## Finding a suitable ionisation energy among films with (110) faces that contain oxygen

This page records a search among 9 films with (110) faces that contain oxygen for an ionisation energy of 5.57 eV (tolerance 0.10 eV). Each candidate was calculated individually with PBE as implemented in VASP. Values of the band gap from earlier calculations are available for all candidates and are shown in the table.

| candidate | crystal structure | film | band gap (eV) |
|---|---|---|---|
| LaSO(110) | Cmce | 10.9 Å | 1.81 |
| ScPO4(110) | I4_1/amd | 4.7 Å | 4.04 |
| SiO2(110) | I-42d | 8.9 Å | 3.61 |
| MgZnCd2S2O2(110) | Amm2 | 7.0 Å | 1.47 |
| SnPbO2(110) | Imma | 5.9 Å | 1.22 |
| Cd2As2O7(110) | C2/m | 11.1 Å | 1.86 |
| Sc2Si2O7(110) | C2/m | 10.2 Å | 4.05 |
| Ba2ZnMoO6(110) | Fm-3m | 8.7 Å | 1.62 |
| CdO(110) | zinc blende | 10.9 Å | 0.49 |

In earlier results for films with (110) faces that contain oxygen, crystals with a larger band gap have mostly shown a higher ionisation energy. This observation is used to choose among the candidates.

The search begins with SiO2(110), which gives 8.16 eV. The next candidate is MgZnCd2S2O2(110), selected for its smaller band gap of 1.47 eV, since the previous value was too high. Its result is 5.63 eV. This is the crystal that was looked for, and the search concludes after two runs.